# The minimum direct gap across crystals that contain carbon and the search for a desired value

Calculations with VASP, using PBE0, are performed candidate by candidate in order to find which of 8 crystals that contain carbon has a minimum direct gap of 2.42 eV, within 0.10 eV. The calculations start from structures that had been relaxed with HSE06+D3. The candidates, together with their mean atomic mass, already known, are set out below.

```
candidate         mean atomic mass (u)
CS2 (Pnma)                        25.4
H4CSN2 (Pmc2_1)                    9.5
TeH4CN2 (Pnma)                    21.5
H4CN2O (Pnma)                      7.5
CO2 (Pnma)                        14.7
Te2C (Pnma)                       89.1
H4SeCN2 (Pmc2_1)                  15.4
Se2C (Pnma)                       56.7
```

Which candidate to try is decided with reference to crystals that contain carbon, for which earlier work shows that a higher mean atomic mass is mostly accompanied by a smaller minimum direct gap. Starting with TeH4CN2, one obtains a minimum direct gap of 4.39 eV. Being too high, the result points towards a higher mean atomic mass. The choice falls on Se2C (56.7 u), which gives 4.10 eV. This is too high, so a crystal with a higher mean atomic mass is taken next: Te2C, whose mean atomic mass is 89.1 u. It gives 2.44 eV. This is the crystal that was sought, and the search ends after three runs.